We sought the biaxial strain in the (100) plane at which the Fermi velocity of TiNbGe2 (Amm2) reaches 4.984 ×10⁵ m/s, within 0.070 ×10⁵ m/s, using PBEsol calculations in VASP 6.6.1. No setting other than -0.75, 0, +0.75 and +1.5 % is accessible to the calculations.

The starting point was 0 %, which gave 5.609 ×10⁵ m/s. The value was too high, but one run cannot show the direction. We therefore ran a second calculation at +0.75 % and obtained 5.215 ×10⁵ m/s.

Drawing a straight line through the last two results gives about +1.19 % for the target. The closest setting available, +1.5 %, gave 4.841 ×10⁵ m/s. No available setting meets the tolerance. The results for +0.75 % and +1.5 %, two adjacent settings, lie on either side of 4.984 ×10⁵ m/s. The better of these is +1.5 %, giving 4.841 ×10⁵ m/s. Interpolating linearly between them, the target would be reached at about +1.21 %.